We next determine the pressure that gives HfNiSi2Ge2 (F222) a lattice parameter c of 9.06 Å, within 0.01 Å, through a series of PET-OMat-S calculations in UPET 0.3.1. Runs are available at 0, 1.5, 3 and 4.5 GPa and at no other settings.

The first run, at 0 GPa, gives 9.13 Å. The value so far is too high. Since pressure usually shortens the lattice parameters, the next run moved to 1.5 GPa, which gave 9.09 Å.

A straight line through the last two runs reaches the target at about 2.6 GPa. The nearest available setting is 3 GPa, which gives 9.06 Å. This is within the tolerance of the target value, so the search ends here after three runs.